To find the pressure at which MoP (WC type) has an electron mean free path at 300 K of 12.31 nm (within 0.10 nm), I ran a series of PBEsol calculations with the unnamed code. Keep in mind that the available settings are limited to 0, 4, 8 and 16 GPa.

At 16 GPa, the first result is 13.35 nm. The first run used the setting at the very end of the range, and its result was too high, so the search continued with the settings on the only side left, beginning with 8 GPa. It gave 12.32 nm. That meets the target within the tolerance, so we can stop here.